Finding the biaxial strain in the (111) plane that gives CaS (rock salt) a desired density

The question addressed here is at which biaxial strain in the (111) plane the density of CaS (rock salt) reaches 2.608 g/cm³, within 0.004 g/cm³, and it is answered by r2SCAN calculations in VASP. Calculations are available only at -0.8, 0, +0.8 and +1.6 %, so the answer can be given only in terms of these settings.

A first calculation at 0 % gives a value of 2.581 g/cm³. It is established that stretching a crystal usually lowers its density. As the value found up to this point is too low, the search continued at −0.8 %, where the calculation gave 2.608 g/cm³. Since this agrees with the target of 2.608 g/cm³ within the tolerance, no further runs are needed.